Among 10 crystals of space group P4/mmm, one with a volume per atom of 18.13 Å³, within 0.50 Å³, is sought. Calculations use vdW-DF-C09 in SIESTA, for one candidate at a time. Each candidate is listed below with its known mean atomic mass.

| candidate | mean atomic mass (u) |
|---|---|
| BaPd2Sb2 | 119 |
| ZnCdO2 | 52 |
| BaPd2As2 | 100 |
| BaPd2Bi2 | 154 |
| Al3RhRu2 | 64 |
| BaPd2P2 | 82 |
| Ga2InCu | 79 |
| Al2Pt | 83 |
| Sr2TiSnO6 | 44 |
| SrNb2SnO6 | 49 |

In earlier results for crystals of space group P4/mmm, the mean atomic mass and the volume per atom mostly rise together. A higher mean atomic mass thus points to a larger volume per atom. This guides the choice. Al3RhRu2 is calculated first. It gives 13.38 Å³. The result is too low. We turn to a higher mean atomic mass and choose BaPd2As2 (100 u). It yields 21.28 Å³. A straight line through the last two results puts the target at a mean atomic mass of about 86 u. Of the crystals left, Al2Pt comes nearest, with 83 u. It gives 17.83 Å³. This is the crystal that was sought.